The question here is which of 9 crystals that contain iron has a net spin moment per atom of 0.51 μB, within 0.06 μB. We calculate the net spin moment per atom one candidate at a time, with AM05 in Quantum ESPRESSO. We started from structures that had been relaxed with PBEsol.

For reference, the candidates and their densities of states near the Fermi level from earlier calculations are:

| candidate | DOS within 0.2 eV of the Fermi level (states/eV per atom) |
|---|---|
| LaFeS3 (cubic perovskite) | 0.745 |
| GaFe6Ge2 (P-62m) | 0.849 |
| GaFeCo2 (Heusler) | 0.326 |
| FeSbO3 (R3c) | 0.409 |
| FePtB2 (Amm2) | 0.476 |
| FeCo (Cmmm) | 0.876 |
| MnFe3 (P2/m) | 1.065 |
| Fe3Co5 (Pm) | 0.815 |
| FeCo3 (Cu3Au type) | 1.294 |

Among crystals that contain iron, a higher density of states near the Fermi level has mostly gone with a larger net spin moment per atom in earlier results, and the search uses this to choose candidates.

We start with MnFe3, which gives 1.77 μB. That is too high, so we move to a crystal with a lower density of states near the Fermi level: FePtB2, at 0.476 states/eV per atom. It gives 0.28 μB. Below target. Going to a higher density of states near the Fermi level, we calculate LaFeS3 (0.745 states/eV per atom) and get 0.53 μB. This is the crystal we were looking for, and the search ends here.